Finding the strain along [100] under uniaxial stress at which AlH3 (Pnnm) reaches a target mean nearest-neighbour distance

The goal is to find the strain along [100] under uniaxial stress that brings the mean nearest-neighbour distance of AlH3 (Pnnm) to 1.719 Å, with a tolerance of 0.001 Å. Each run is an RPBE calculation in GPAW. In this exercise, calculations are limited to -1, 0, +1 and +2 %.

At 0 %, the first calculation gives 1.724 Å. So far the value is too high. Since stretching a crystal usually moves its atoms apart, the next run uses -1 %, which gives 1.719 Å. This lies within the tolerance of the target, so no further runs are needed.